**Solving for biaxial strain in the (0001) plane at a prescribed volume per atom of Bi2Sb2Te3Se3 (R3m)**

Question: at which biaxial strain in the (0001) plane does the volume per atom of Bi2Sb2Te3Se3 (R3m) reach 30.506 Å³, within 0.030 Å³? Answered by calculations with MACE-MPA-0+D3(BJ) in MACE. Only the settings -1, 0, +1 and +2 % are available for calculation.

Starting at 0 %: 30.114 Å³.

The value is too low. Given that stretching a crystal usually gives it more volume, the appropriate next setting is +2 %. The run with +2 % gives 30.506 Å³.

That meets the target of 30.506 Å³ within the tolerance, so no further run is needed.